**Locating the share of Si replaced by Ge that sets the density of Si2N2O (Cmc2_1)**

We sought the share of Si replaced by Ge at which the density of Si2N2O (Cmc2_1) reaches 4.514 g/cm³, within 0.080 g/cm³, using LDA calculations in CP2K. Runs can be performed at 0, 25, 50, 75 and 100 %, and at no other setting.

The initial run at 100 % resulted in 4.732 g/cm³.

Starting at the limit of the range, the first run gave too high a value. The remaining settings all lie on one side of it. Of these, 75 % comes next. Its run gives 4.321 g/cm³. No available setting meets the tolerance. The results for 75 % and 100 %, two adjacent settings, lie on either side of 4.514 g/cm³. The better of these is 75 %, giving 4.321 g/cm³. Interpolating linearly between them, the target would be reached at about 87 %.